**CdSnAs2 (I-42d): setting the mean nearest-neighbour distance through the choice of share of Sn replaced by Ge**

I searched for the share of Sn replaced by Ge that gives CdSnAs2 (I-42d) a mean nearest-neighbour distance of 2.516 Å, accepting a deviation of 0.003 Å. All runs used r2SCAN with VASP. It should be said that the calculations are restricted to 0, 25, 50, 75 and 100 %.

At 75 %, the calculation gives 2.506 Å.
This falls short of the target. To find out which direction raises it, a second run at 100 % was made, giving 2.497 Å.
Drawing a straight line through the two most recent points puts the target near 47 %, so the next run is at 50 %, the closest setting available, and it yields 2.522 Å.
This concludes the search without success. The results for 50 % and 75 % lie on either side of the target of 2.516 Å, and no setting exists between them, but both miss the tolerance. Closest is 50 %, which gives 2.522 Å. Linear interpolation puts the target at approximately 59 %.

The full set of runs, in the order in which they were carried out, is given below.

| share replaced (%) | mean nearest-neighbour distance (Å) |
|---|---|
| 75 | 2.506 |
| 100 | 2.497 |
| 50 | 2.522 |